Among 10 films with (110) faces, we look for one with an electron affinity of 3.907 eV, within 0.080 eV, calculating each candidate separately with LDA in GPAW. All geometries had been relaxed with r2SCAN prior to the calculations reported here.

The band gap of each candidate is known from earlier calculations and is listed below.

| candidate | crystal structure | film | band gap (eV) |
|---|---|---|---|
| TiRhAs(110) | half-Heusler | 4.1 Å | 0.2 |
| C(110) | diamond | 3.8 Å, H-capped | 2.8 |
| HgTe(110) | zinc blende | 11.5 Å | 0.3 |
| SiO2(110) | I-42d | 10.6 Å | 3.7 |
| AlPO4(110) | C222_1 | 10.2 Å | 5.2 |
| BAs(110) | zinc blende | 22.0 Å | 0.2 |
| TlI(110) | CsCl type | 14.9 Å | 1.6 |
| SnPbTe2(110) | P4/mmm | 9.6 Å | 0.3 |
| ZnO(110) | zinc blende | 8.0 Å | 1.2 |
| SrCaTe2(110) | P4/mmm | 19.4 Å | 1.7 |

Earlier results indicate that, for films with (110) faces, the electron affinity is mostly smaller where the band gap is larger. The choice of candidates follows this pattern. First in line is BAs(110), with a calculated value of 5.079 eV. This is too high, so a crystal with a larger band gap is tried next: SrCaTe2(110), whose band gap is 1.7 eV. It gives 3.088 eV. A linear estimate based on the last two results points to a band gap of about 1.1 eV, and ZnO(110), the nearest remaining candidate at 1.2 eV, yields 5.048 eV. Next comes TlI(110), whose band gap of 1.6 eV is closest to the linear estimate of 1.5 eV. Its result is 4.141 eV. The search ends here without a match. From the results so far and the rule that guided the search, the wanted crystal should have a band gap between 1.6 eV and 1.7 eV, but none of the untried candidates falls in that range. The closest result came from TlI(110), at 4.141 eV.